Here the task is to find which pressure gives Li3Ni3AgO8 (R-3m) a lattice parameter c of 13.5636 Å, within 0.0600 Å, and PBEsol calculations in VASP do the work. Now, runs can be done at 0, 5, 10 and 15 GPa, but not at any other setting.

We start at 0 GPa, which gives 14.1769 Å. What we have so far is too high. Physics helps here: pressure usually shortens the lattice parameters. Following that, the next setting is 10 GPa, and it gives 13.4320 Å. Now we know the target sits between 0 GPa and 10 GPa, so we try 5 GPa, which lies between them, and get 13.7564 Å. The target of 13.5636 Å lies between the results for the neighbouring settings 5 GPa and 10 GPa, and since there is nothing available between them and neither result is within the tolerance, no setting meets the target. The closest is 10 GPa, with 13.4320 Å. A straight line between the two would hit the target at about 8.0 GPa.